# Screening crystals of two elements to match a target cohesive energy

Which of 11 crystals of two elements had a cohesive energy of 5.558 eV/atom, within 0.100 eV/atom? To find out, we calculated the cohesive energy of one candidate at a time, using PBEsol in VASP. All structures had been relaxed with r2SCAN before we ran the calculations described here. The mean atomic mass of each candidate was known beforehand and is listed below.

```
candidate     structure  mean atomic mass (u)
Rb2O       antifluorite                  62.3
CaF2           fluorite                  26.0
SiN                Pnnm                  21.0
SeO3               R-3c                  31.7
BSb            wurtzite                  66.3
ZnTe        zinc blende                  96.5
BP          zinc blende                  20.9
CaSe           P6_3/mmc                  59.5
CaTe          NiAs type                  83.8
AlN           rock salt                  20.5
SrO2             I4/mmm                  39.9
```

Our choice was guided by earlier results for crystals of two elements. In those, a higher mean atomic mass had mostly come with a lower cohesive energy. The search started with BSb. The calculation gave 4.526 eV/atom. We were below the target. Following the rule of thumb, we tried SeO3, whose mean atomic mass of 31.7 u is lower. The result was 3.555 eV/atom. The calculation for SeO3 moved away from the target. This went against the rule of thumb, so the mean atomic mass did not tell the whole story. The search continued. Since the value was too low, the next candidate needed a lower mean atomic mass. We took AlN (20.5 u), which gave 6.001 eV/atom. We drew a straight line through the last two results. It reached the target at a mean atomic mass of about 22.5 u, so we took SiN, the closest remaining candidate at 21.0 u. It gave 6.110 eV/atom. With SiN the value went the wrong way, even though the rule of thumb said otherwise. The mean atomic mass was clearly not the only factor. We kept searching. We were above the target. Following the rule of thumb, we tried CaF2, whose mean atomic mass of 26.0 u is higher. The result was 5.569 eV/atom. This was the crystal we had been looking for, so the search stopped here.